Here the task was to find, among 14 crystals of space group P-4m2, a crystal with an entropy at 298 K of 39.88 J/(K·mol of atoms) (tolerance 1.00 J/(K·mol of atoms)). We worked through them one by one with PBEsol calculations in VASP.

From earlier calculations we already had the mean nearest-neighbour distance of each candidate, listed below.

| candidate | mean nearest-neighbour distance (Å) |
|---|---|
| Mg2Cu2SnSb | 2.6632 |
| Cd2SeS | 2.5607 |
| SiSnC2 | 1.9818 |
| Cd2TeS | 2.6219 |
| ZnCd3Te4 | 2.7488 |
| Be2SeS | 2.1403 |
| Ge3Sn | 2.5249 |
| GaBP2 | 2.1031 |
| Y3GaN4 | 2.1617 |
| GaBAs2 | 2.2098 |
| InBN2 | 1.7761 |
| B2SbP | 2.0653 |
| GaBN2 | 1.7030 |
| Si7C | 2.2114 |

For crystals of space group P-4m2, earlier results suggested that when the mean nearest-neighbour distance was larger, the entropy at 298 K was mostly higher too. That steered the choice.

We started with Si7C, which gave 18.13 J/(K·mol of atoms). To bring the value up, the next pick had a larger mean nearest-neighbour distance. It was ZnCd3Te4, whose mean nearest-neighbour distance was 2.7488 Å, and the result was 45.93 J/(K·mol of atoms). Joining the last two results with a straight line, we put the target at a mean nearest-neighbour distance of roughly 2.6318 Å. We took Cd2TeS, the closest one left at 2.6219 Å, and got 42.23 J/(K·mol of atoms). A straight line through the last two results put the target at a mean nearest-neighbour distance of about 2.5413 Å. Of the crystals left, Ge3Sn came nearest, with 2.5249 Å, and it gave 35.90 J/(K·mol of atoms). We drew a straight line through the last two points, which hit the target at a mean nearest-neighbour distance of about 2.5859 Å. The closest remaining candidate was Cd2SeS (2.5607 Å), and it came out at 39.67 J/(K·mol of atoms). This was the crystal we wanted, so we stopped there.